Target: a density of 3.67 g/cm³ for AlAs (zinc blende), within 0.01 g/cm³. The pressure is varied in PET-OMat-S runs with UPET 0.3.1. Runs are possible only at 0, 0.5, 1, 1.5 and 2 GPa.

At 0.5 GPa, the first run gives 3.62 g/cm³. The current result is too low. This points to 1.5 GPa, because pressure raises the density, and the run at 1.5 GPa gives 3.67 g/cm³. The result is within tolerance, which ends the search after two runs.